This search goes through 11 crystals that contain germanium until one reaches a mean nearest-neighbour distance of 2.577 Å within 0.020 Å. Calculations use PET-MAD-S 1.6 in UPET 0.3.1, one candidate at a time. The mean atomic mass of each candidate is already known:

\begin{tabular}{lrr}
\hline
candidate & structure & mean atomic mass (u) \\
\hline
ZrTaSiGe & Pm & 93.2 \\
CuAuGe2 & P-3m1 & 101.4 \\
Hf2NiPtGe2 & P-4m2 & 126.0 \\
Si2Ge3Pb & C222 & 80.2 \\
Si3Ge2 & C2/m & 45.9 \\
GePbC2 & P3m1 & 76.0 \\
ZrSiGe2O6 & Pmm2 & 36.1 \\
Ge5Sn & I-4m2 & 80.3 \\
Si4GeSn2C5 & Pm & 40.2 \\
Si3Ge4 & R3m & 53.5 \\
HgGeTe2 & R-3m & 132.1 \\
\hline
\end{tabular}

Among crystals that contain germanium, a higher mean atomic mass has mostly gone with a larger mean nearest-neighbour distance in earlier results. The search uses this to pick candidates.

For Si2Ge3Pb, the first candidate, the calculated mean nearest-neighbour distance is 2.473 Å.

Too low. The next candidate, Ge5Sn, has a higher mean atomic mass of 80.3 u and gives 2.510 Å.

That is too low, so a crystal with a higher mean atomic mass comes next: ZrTaSiGe, with a mean atomic mass of 93.2 u. It gives 2.579 Å.

This crystal matches the target of 2.577 Å, and the search ends after three runs.